Finding a crystal with a chosen band gap among crystals of space group P3m1

The band gap of 11 crystals of space group P3m1 is to be calculated with G0W0@r2SCAN in VASP, one candidate at a time, until one meets 4.9 eV within 0.2 eV. The crystal structures used here had been relaxed beforehand with a different method, HSE06. The mean atomic mass is already known for every candidate and is listed in the table below.

| candidate | mean atomic mass (u) |
|---|---|
| GaAlSb2 | 85.1 |
| AlInSbAs | 84.6 |
| ScBN2 | 20.9 |
| CdS | 72.2 |
| GaBN2 | 27.1 |
| GaAlAs2 | 61.6 |
| MgSnPbSe3 | 97.9 |
| AlBAs2 | 46.9 |
| ZnS | 48.7 |
| GaAlP2 | 39.7 |
| MgS | 28.2 |

Since earlier results for crystals of space group P3m1 show a higher mean atomic mass mostly accompanying a smaller band gap, the search among them relied on this tendency.

For the first candidate, ZnS, the calculation gives 3.4 eV.

Since the result lies below the target, we turn to a crystal with a lower mean atomic mass, namely GaBN2 (27.1 u), which yields 4.9 eV.

The search thus ends with this crystal as the one that was sought.